**Finding the share of Te replaced by Se that gives BaTe (rock salt) a chosen mean nearest-neighbour distance**

For BaTe (rock salt), we search for the share of Te replaced by Se that brings the mean nearest-neighbour distance to 3.3544 Å, allowing a deviation of 0.0090 Å. All runs use PBE+D4 in VASP 6.6.1. Only the following settings are available for runs: 0, 25, 50, 75 and 100 %.

We begin at 25 % and obtain 3.4464 Å. We are above the target and do not yet know in which direction the value falls, so a second run is made at 0 %. It yields 3.4852 Å. Drawing a straight line through the last two results, we expect the target near 84 %. We run at 75 %, the closest setting available, and obtain 3.3504 Å. This result is close enough to the target of 3.3544 Å, and we stop here after three runs.